Locating the biaxial strain in the (010) plane at which MgZnO2 (Cm) reaches a target strain normal to the plane

The aim is to find the biaxial strain in the (010) plane that brings the strain normal to the plane of MgZnO2 (Cm) to 0.540 %, within 0.100 %. We answer this with PBEsol in VASP. The available settings are limited to -1, -0.5, +0.5 and +1 %.

A first run at +0.5 % gives a value of -0.527 %. So far the result is too low. From physics, a crystal that is stretched in a plane usually gets thinner across it. This points to -1 %, and the run gives 1.107 %. A straight line through the last two runs reaches the target at about -0.48 %. The nearest available setting is -0.5 %, which gives 0.545 %. This satisfies the tolerance, and the search concludes.